For Si5Ge6Sn (Pm), we searched for the share of Ge replaced by C at which the lattice parameter b equals 3.162 Å to within 0.030 Å, using PBEsol as implemented in the unnamed code. Runs could be performed only at 0, 16.7, 83.3 and 100 %.

The first run, at 16.7 %, gives 3.822 Å. The result is too high, but with only one point the direction of change is unknown. A second run at 0 % gives 3.980 Å.

The linear estimate based on the last two runs is about 86 %. At 83.3 %, the nearest setting available, the result is 3.224 Å. The last step helped but was not large enough. A run further on, at 100 %, gives 3.157 Å. That result lies within the tolerance, so the search stops after four runs.